**Adjusting biaxial strain in the (0001) plane to reach a target maximum zone-centre phonon frequency without LO shift in MgZnCdO3 (P3m1)**

The task is to find the biaxial strain in the (0001) plane that brings the maximum zone-centre phonon frequency without LO shift of MgZnCdO3 (P3m1) to 634.8 cm⁻¹ within 1.0 cm⁻¹. To this end, calculations were performed with r2SCAN in the unnamed plane-wave code. Calculations can be carried out only at the following settings: -0.5, 0, +0.5 and +1 %.

The initial run was made at 0 % and produced 632.7 cm⁻¹.

The result lies below the target. Since one run alone does not indicate the direction of change, a further calculation was performed at -0.5 %. It gave 637.7 cm⁻¹. Between the neighbouring settings -0.5 % and 0 % the result passes the target of 634.8 cm⁻¹, yet neither setting lies within the tolerance. The nearest result is that of 0 %, namely 632.7 cm⁻¹. Interpolating linearly, the target would be reached at roughly -0.21 %.